We look for a crystal among 12 crystals that contain germanium whose band gap is 1.36 eV, to within 0.06 eV. Each candidate is calculated in turn, using PBE+D3(BJ) in CP2K 2026.2. Structural relaxation was done separately, using PBEsol.

The following table gives the mean atomic mass of all candidates. These values were available before the search.

| candidate | structure | mean atomic mass (u) |
|---|---|---|
| Si2Ge4Sn3C | Imm2 | 71 |
| SiGeSn2O8 | Pm | 39 |
| SiGeSnN4 | Cm | 39 |
| Tl2Ge2I3Br3 | Cm | 117 |
| K2Ag2SiGeO6 | C2 | 41 |
| Si3Ge3C2 | Pmm2 | 41 |
| K2Ge2I3Br3 | Cm | 84 |
| GeSn | R-3m | 96 |
| SiGe5N8 | Pm | 36 |
| Si2GeSnC2 | P3m1 | 45 |
| Cs2Ge2I3Br3 | Cm | 103 |
| Ba3Al3SiGe2H3 | R3 | 56 |

The choice of candidates follows a trend seen in earlier results for crystals that contain germanium. In these, a higher mean atomic mass usually comes with a smaller band gap.

The calculation for Ba3Al3SiGe2H3 comes first. It yields 0.67 eV.

The value is below the target. The next candidate needs a lower mean atomic mass. SiGe5N8 has 36 u and gives 2.63 eV.

The target is estimated at a mean atomic mass of about 49 u by a straight line through the last two points, and Si2GeSnC2, with 45 u, is the closest remaining choice. It gives 0.00 eV.

This is too low. A crystal with a lower mean atomic mass is next: SiGeSn2O8, with 39 u. It gives 1.51 eV.

The target is lower than this result. A candidate with a higher mean atomic mass is therefore chosen. K2Ag2SiGeO6, at 41 u, gives 1.34 eV.

This matches the target of 1.36 eV within the tolerance. It is the crystal that was sought.